Question: which of the 10 films with (110) faces that contain tellurium has a band gap of 1.99 eV, within 0.08 eV? I calculate the band gap with PBE in SIESTA, one candidate at a time.

Earlier calculations give the following mean nearest-neighbour distance for the candidates:

| candidate | crystal structure | film | mean nearest-neighbour distance (Å) |
|---|---|---|---|
| Pb2TeS(110) | P4/mmm | 12.6 Å | 2.954 |
| NaLiGaPTe(110) | – | 10 Å, Na at the surface | 2.557 |
| Na2Ag4Te3(110) | – | 8 Å, Ag at the surface | 2.927 |
| Na2Te(110) | – | 8 Å, Na at the surface | 3.100 |
| K4Na2Te3(110) | – | 8 Å, K at the surface | 3.226 |
| Li2GaPTe(110) | – | 10 Å, Li at the surface | 2.537 |
| ZnTe(110) | zinc blende | 19.7 Å | 2.685 |
| AlCuTe2(110) | I-42d | 10.8 Å | 2.609 |
| CdTe(110) | rock salt | 8.6 Å | 2.887 |
| LiGaCuPTe(110) | – | 10 Å, Cu at the surface | 2.497 |

My choice follows earlier results for films with (110) faces that contain tellurium, in which a larger mean nearest-neighbour distance mostly came with a larger band gap.

Run 1 is Pb2TeS(110), giving 0.71 eV. Since the value is too low, I pick K4Na2Te3(110), whose mean nearest-neighbour distance is larger at 3.226 Å. Result: 2.13 eV. Above target, so I go to Na2Te(110), with a smaller mean nearest-neighbour distance of 3.100 Å, and get 1.99 eV. This is the crystal sought. Search finished after three runs.